Finding a chosen ionisation energy among films that contain zinc

The aim is to find, among 12 films that contain zinc, a crystal whose ionisation energy is 5.129 eV, to within 0.100 eV. Candidates are calculated one after the other using PBE in Quantum ESPRESSO. The band gap of each candidate comes from earlier calculations and is collected in the following table.

| candidate | crystal structure | film | band gap (eV) |
|---|---|---|---|
| MgZnSeS(11-20) | P3m1 | 6.1 Å | 2.7 |
| Zn2CdHgS4(11-20) | P3m1 | 8.0 Å | 1.6 |
| ZnCd2SeS2(11-20) | P3m1 | 6.2 Å | 1.7 |
| Zn3CdO4(10-10) | – | 11 Å, Cd at the surface | 0.5 |
| ZnF2(001) | rutile | 7.9 Å | 3.5 |
| Mg2ZnCdO4(11-20) | R3m | 6.2 Å | 1.2 |
| Zn4BeSe5(100) | I-4m2 | 4.0 Å | 2.5 |
| ZnWO4(001) | P2/c | 5.0 Å | 3.9 |
| Zn5TeSe2S2(11-20) | R3m | 8.1 Å | 1.8 |
| Zn3Cd2Te3Se2(11-20) | R3m | 8.7 Å | 1.5 |
| MgZnF4(100) | P-42_1m | 7.1 Å | 4.6 |
| ZnHg2SeS2(11-20) | P3m1 | 6.2 Å | 1.2 |

The choice here is guided by earlier results for films that contain zinc, where a larger band gap has mostly come with a higher ionisation energy.

First up is ZnCd2SeS2(11-20), with a result of 5.837 eV. Too high. Moving to a smaller band gap, the next choice is Mg2ZnCdO4(11-20) (1.2 eV), which yields 5.232 eV. Since the result is above the target, a crystal with a smaller band gap comes next. Zn3CdO4(10-10), at 0.5 eV, gives 5.060 eV. This is the crystal that was being looked for, so the search ends here.